## A crystal with a set band gap among crystals that contain gallium

11 crystals that contain gallium are candidates. Target band gap: 0.78 eV, within 0.06 eV. Each is calculated in turn with LDA in SIESTA 5.4.2. Geometries come from an earlier relaxation with PBE. The candidates, with mean atomic mass as already known:

| candidate | structure | mean atomic mass (u) |
|---|---|---|
| GaP | zinc blende | 50.35 |
| GaIn2As3 | I-4m2 | 87.35 |
| Ti2AlGa | Pmmm | 48.11 |
| Ga4InAs5 | R3m | 76.83 |
| Zn4GaNi5 | P4/m | 62.47 |
| Al3Ga2As5 | R3m | 59.50 |
| ScGaN2 | P-3m1 | 35.67 |
| Al3Ga2N5 | R-3m | 29.04 |
| AlGa5As3P3 | Pm | 57.77 |
| Ga2InSbAs2 | P3m1 | 87.64 |
| Al2GaAs2P | Imm2 | 50.75 |

In earlier results for crystals that contain gallium, the band gap is mostly smaller when the mean atomic mass is higher. This is used to pick candidates.

The first candidate, GaP, gives 1.42 eV. The result is too high, so Ga4InAs5 follows, its mean atomic mass higher at 76.83 u. Result 0.00 eV. The last two results, joined by a straight line, reach the target at a mean atomic mass of approximately 62.28 u. The next candidate is therefore Zn4GaNi5 (62.47 u), giving 0.00 eV. The value lies below the target, and a candidate with a lower mean atomic mass is taken: AlGa5As3P3 (57.77 u), which gives 0.90 eV. By a straight line through the last two points, the target lies near 58.40 u in mean atomic mass. Al3Ga2As5 (59.50 u) is nearest and gives 0.80 eV. It is within tolerance, so this is the crystal sought.